### Finding the biaxial strain in the (0001) plane that sets the density of Si3N4 (P6_3/m)

For Si3N4 (P6_3/m) we seek the biaxial strain in the (0001) plane that brings its density to 3.15 g/cm³, allowing a tolerance of 0.01 g/cm³. The calculations are run with PBEsol in VASP. It should be borne in mind that the computations are limited to -1, -0.5, 0, +0.5 and +1 %.

The first run, at 0 %, gives 3.18 g/cm³. It is known that stretching a crystal usually lowers its density. With the present result too high, that points us towards +1 %, and the calculation there gives 3.13 g/cm³. From a linear estimate, about +0.60 % should hit the target. The closest available setting is +0.5 %, and its result is 3.15 g/cm³. This is within the tolerance, so the search stops here.